# Picking a crystal by its formation energy from crystals of space group C2

Which of 10 crystals of space group C2 has a formation energy of -2.2317 eV/atom, within 0.0800 eV/atom? I calculate the formation energy with PBE in VASP, one candidate at a time. Here is the mean nearest-neighbour distance of each candidate, as known from previous calculations.

| candidate | mean nearest-neighbour distance (Å) |
|---|---|
| Sc2Al2GaInN6 | 2.11 |
| Au10SnBi | 2.91 |
| InB3O6 | 1.45 |
| Si2GeSnO8 | 1.67 |
| W2MoSiGe5 | 2.63 |
| AlInN2O8 | 1.48 |
| LiScBi2O7 | 2.04 |
| Rb3KPd6Te8 | 2.93 |
| Li4SiCO6 | 1.62 |
| Al3Ga3In2As6N2 | 2.23 |

For crystals of space group C2, a larger mean nearest-neighbour distance has mostly gone with a higher formation energy in earlier results, and this guides my choice.

I start with LiScBi2O7. The calculation gives -1.5187 eV/atom. This is too high, so I take a crystal with a smaller mean nearest-neighbour distance next: Si2GeSnO8, whose mean nearest-neighbour distance is 1.67 Å. It gives -2.1218 eV/atom. I draw a straight line through the last two points and read off a mean nearest-neighbour distance of about 1.60 Å. Among those left, Li4SiCO6 (1.62 Å) is nearest, and I get -2.0396 eV/atom. The rule of thumb fails for Li4SiCO6, whose result moved away from the target. Clearly mean nearest-neighbour distance does not decide everything. I continue. I need a lower value, so I go to a crystal with a smaller mean nearest-neighbour distance. For AlInN2O8, with 1.48 Å, I get -0.7371 eV/atom. Against the rule of thumb, AlInN2O8 takes me further from the target. The mean nearest-neighbour distance alone does not decide the result, and I go on. I need a lower value, so I go to a crystal with a smaller mean nearest-neighbour distance. For InB3O6, with 1.45 Å, I get -2.2121 eV/atom. That fits -2.2317 eV/atom within the tolerance, and the search ends after five runs.